### Finding a set surface energy among films that contain tantalum

Question: which of 12 films that contain tantalum has a surface energy of 2.64 J/m², within 0.07 J/m²? The surface energy is calculated with PBE in VASP, one candidate at a time. Mean nearest-neighbour distance for each candidate, from earlier calculations:

| candidate | crystal structure | film | mean nearest-neighbour distance (Å) |
|---|---|---|---|
| Ta2O5(010) | Cmmm | 6.6 Å | 1.9392 |
| TaCoSb(110) | half-Heusler | 4.2 Å | 2.4247 |
| TaIrSi2(010) | Pmn2_1 | 11.2 Å | 2.5025 |
| TiTaNbC3(010) | Imm2 | 8.9 Å | 2.1310 |
| TaNbN2(100) | Imm2 | 8.9 Å | 2.1578 |
| TiTaRu2(110) | Heusler | 4.4 Å | 2.5611 |
| Ta2NbSiC2(110) | I4mm | 6.6 Å | 2.1937 |
| TaNbTc2(110) | Heusler | 4.5 Å | 2.5795 |
| Ta2SeC(11-20) | P-6m2 | 7.9 Å | 2.2722 |
| TaAl3(100) | I4/mmm | 7.7 Å | 2.7128 |
| TaNi3(100) | Pmmn | 4.2 Å | 2.4548 |
| TaW2Mo2(010) | Fmm2 | 6.8 Å | 2.7134 |

The choice follows a trend seen in earlier results for films that contain tantalum. There, a larger mean nearest-neighbour distance mostly means a higher surface energy.

Starting with TaNi3(100) gives a surface energy of 2.18 J/m².

Too low. Next is a crystal with a larger mean nearest-neighbour distance, TaNbTc2(110) at 2.5795 Å. Result: 2.64 J/m².

This is the one that was looked for, with the target of 2.64 J/m² met.